Question: at which pressure does Sr2ZrTiO6 (P4/mmm) reach a volume per atom of 12.969 Å³, to within 0.020 Å³? The answer comes from PET-MAD-S 1.6 calculations run in UPET. Runs exist for 0, 2, 4 and 6 GPa and for no other settings.

The first run, at 0 GPa, gives 13.130 Å³.

The value so far is too high. Since pressure lowers the volume per atom, the next setting to try is 4 GPa, which gives 12.835 Å³.

A linear estimate from the last two runs points to about 2.2 GPa. We use 2 GPa, the closest setting available, and get 12.978 Å³.

This is close enough to the target of 12.969 Å³, and the search ends after three runs.